MnB2 (P6/mmm): the pressure for a given lattice parameter a

The task is to find the pressure at which MnB2 (P6/mmm) has a lattice parameter a of 2.953 Å, within 0.002 Å. The calculations use PBEsol in GPAW 26.7.0. The available settings are limited to 0, 5, 10, 15 and 20 GPa.

The search starts at 5 GPa. The result is 2.976 Å. So far the value is too high. It is known that pressure usually shortens the lattice parameters. This points to 15 GPa as the next setting. The result is 2.952 Å. This matches the target of 2.953 Å within the tolerance. The search stops here. The runs, interpolated, place exactly 2.953 Å near 14.58 GPa.